A search among crystals that contain tungsten for a chosen volume per atom

The question was which of 11 crystals that contain tungsten had a volume per atom of 21.1 Å³, within 0.4 Å³. The volume per atom was calculated with rev-vdW-DF2 in CP2K 2026.2, one candidate at a time.

Before the search, the mean atomic mass of every candidate was available. These values are listed in the table that follows.

```
candidate           mean atomic mass (u)
WO2 (P6_3/mmc)                     71.95
WSe2 (P6_3/mmc)                   113.93
WMo3S8 (Pm)                        60.68
Ta2Nb2WMoC3N3 (Cm)                 75.46
WSe2 (CdI2 type)                  113.93
WTeS (P-6m2)                      114.50
HfWN2 (Cm)                         97.59
NbWSe4 (P-6m2)                     98.77
W4Se5S3 (P3m1)                    102.20
TaWN2 (P-6m2)                      98.20
WMo (Cmmm)                        139.90
```

Earlier results for crystals that contain tungsten had shown that those with a higher mean atomic mass mostly had a larger volume per atom, and this guided the choice.

The first candidate was W4Se5S3, whose volume per atom came out at 19.8 Å³. As the value was below the target, WSe2 (CdI2 type) was calculated next, having a higher mean atomic mass, 113.93 u. It gave 21.0 Å³. This crystal matched the target, and the search was complete after two runs.